Among 9 crystals that contain nitrogen, one with a transverse speed of sound of 3.47 km/s is sought. The tolerance is 0.05 km/s. Candidates are calculated one after the other with PBEsol in the unnamed plane-wave code. The volume per atom of every candidate is known from earlier calculations. It is listed below.

| candidate | volume per atom (Å³) |
|---|---|
| GaN (rock salt) | 9.4 |
| ZrHfRuN3 (P3m1) | 10.8 |
| ZrTaNb2N4 (P3m1) | 10.7 |
| InN (rock salt) | 12.5 |
| ZrWN (P3m1) | 13.7 |
| Ti2VCN2 (I4/mmm) | 9.1 |
| ZrHf2TiC2N2 (P4/mmm) | 11.5 |
| TiWN (R3m) | 11.9 |
| Ge5SnN8 (I-4) | 11.9 |

Earlier results for crystals that contain nitrogen show a trend. Those with a larger volume per atom mostly have a lower transverse speed of sound. This guides the choice. The rule applies only to crystals that contain nitrogen.

First candidate: ZrHfRuN3. The calculation gives 3.96 km/s. This lies above the target. The search moves to a larger volume per atom. The candidate is ZrHf2TiC2N2 (11.5 Å³), and it gives 4.45 km/s. With ZrHf2TiC2N2, the result drifted away from the target. So the volume per atom is only a rough guide. The search goes on. Since the value is too high, we choose InN, which has a larger volume per atom of 12.5 Å³. The calculation yields 3.50 km/s. That is the crystal looked for. No further candidates are needed.